### Thickness of a film with (100) faces as a means of setting the mean nearest-neighbour distance of In2CuAgS4 (I-4)

For In2CuAgS4 (I-4), we seek the thickness of a film with (100) faces that brings the mean nearest-neighbour distance to 2.354 Å, allowing a deviation of 0.002 Å. The values come from MACE calculations with MACE-MPA-0. Calculations are available at 5.6, 8.4, 11.2 and 14 Å and at no other settings.

We begin at 14 Å, where the calculation yields 2.371 Å. Too high a value from the first run, made at the end of the available range, leaves only one direction open. The next run therefore uses 8.4 Å and gives 2.354 Å. This lies within the tolerance of the target, and the search ends after two runs.